At which share of Sb replaced by Ge does the maximum gap near the Fermi level of Al2GaInSb4 (P-4m2) reach 0.269 eV, within 0.005 eV? Calculations with PBE in CP2K answer this. The data set covers 0, 3.12, 6.25 and 12.5 % and no other settings.

The search begins at 12.5 %, with a result of 0.227 eV. The first run used a setting at one end of the range. Its result was too low. Only settings on one side are left. The next run uses 6.25 % and gives 0.271 eV. This matches the target of 0.269 eV within the tolerance. The search stops after two runs. Interpolating between the runs gives about 6.53 % for exactly 0.269 eV.